Target: a volume per atom of 13.09 Å³ for TiO2 (I4_1/amd), within 0.10 Å³. Setting varied: share of Ti replaced by Zr. Method: PBE in GPAW. The data set covers 0, 25, 50, 75 and 100 % and no other settings.

The first run, at 75 %, gives 13.77 Å³. This is above the target, and the direction is not yet known. The next run is at 100 % and gives 14.46 Å³. A linear estimate places the target at about 50 %. So the next run is at 50 %, which gives 13.08 Å³. This is close enough to 13.09 Å³. The search is complete.

Below is the full list of runs, in the order they were made.

| share replaced (%) | volume per atom (Å³) |
|---|---|
| 75 | 13.77 |
| 100 | 14.46 |
| 50 | 13.08 |